At which biaxial strain in the (001) plane does the volume per atom of SiGe4Sn3 (Cm) come to 28.05 Å³, within 0.04 Å³? We run PBE calculations in the unnamed code to find out. At present the workflow accepts just the settings -1, -0.5, 0, +0.5 and +1 %.

We start at 0 % and get 27.88 Å³. The current value is too low, and stretching a crystal usually gives it more volume. The next run therefore uses +1 % and returns 28.24 Å³. A linear estimate from the last two runs puts the target near +0.47 %. We run the nearest available setting, +0.5 %, and get 28.06 Å³. That meets the tolerance, and the search for 28.05 Å³ ends here.